At which pressure does the lattice parameter a of Pd3Pt2Ge2Sn3 (P3m1) reach 4.02 Å, within 0.01 Å? Calculations with MACE-MPA-0 in MACE 0.3.16 answer this. The choice is limited to 0, 2, 4 and 6 GPa, since these are the only settings at which runs can be made.

The result of the first run, at 0 GPa, is 4.12 Å. Here the value is too high, and pressure usually shortens the lattice parameters. This points to 4 GPa as the next setting, which yields 4.05 Å.

The last two results, joined by a straight line, reach the target at about 5.7 GPa. A run at 6 GPa, the nearest setting, gives 4.02 Å. The target, 4.02 Å, is reached within the tolerance, so the search ends.